This search uses PET-OMAD-S in UPET 0.3.1 to calculate the surface energy of 14 films that contain phosphorus, one at a time, until one comes to 1.436 J/m² within 0.050 J/m².

The table below shows each candidate's mean nearest-neighbour distance, as found in earlier calculations.

```
candidate,crystal structure,film,mean nearest-neighbour distance (Å)
Rh2P(111),antifluorite,15.8 Å,2.36
In3SbAsP(11-20),P3m1,6.5 Å,2.62
SrSnP(100),P4/nmm,8.6 Å,2.62
AlGaInSb2P(110),C222_1,11.5 Å,2.56
Al3As2P(11-20),P3m1,4.0 Å,2.36
Ga2PN(11-20),R3m,5.3 Å,2.01
AlGa2SbP2(100),I-4m2,8.1 Å,2.39
AlInP2(11-20),R3m,6.1 Å,2.39
PtP2(001),Pa-3,5.7 Å,2.21
In3P2N(11-20),P3m1,5.9 Å,2.32
AlP(110),zinc blende,13.5 Å,2.35
In3As2P(010),Imm2,6.3 Å,2.58
Nb2As3P(010),Cm,8.3 Å,2.54
GaAlP2(001),Pmmn,14.4 Å,2.47
```

For films that contain phosphorus, earlier data suggest the mean nearest-neighbour distance and the surface energy mostly move in opposite directions: a larger mean nearest-neighbour distance usually means a lower surface energy. This steers the search.

First up is AlP(110), which gives 1.021 J/m². Below target. Next is PtP2(001), chosen for its smaller mean nearest-neighbour distance (2.21 Å), and it gives 1.430 J/m². This crystal meets the target, so the search is done.